Here the aim is to adjust the biaxial strain in the (001) plane until the mean nearest-neighbour distance of ZrHf2RuN4 (Pmmm) comes within 0.0010 Å of 2.2157 Å. Each run is a calculation with r2SCAN in VASP 6.6.1. In the present case, a calculation can be run at -1.6, -0.8, 0, +0.8 and +1.6 % only.

The first run, at +0.8 %, gives 2.2192 Å.

The value so far is too high. We know that stretching a crystal usually moves its atoms apart, so the next setting to try is −0.8 %. It gives 2.2103 Å.

The last two runs define a straight line, which crosses the target at approximately +0.17 %. At the nearest available setting, 0 %, we obtain 2.2154 Å.

The result meets the target of 2.2157 Å within the tolerance, and no further runs are needed.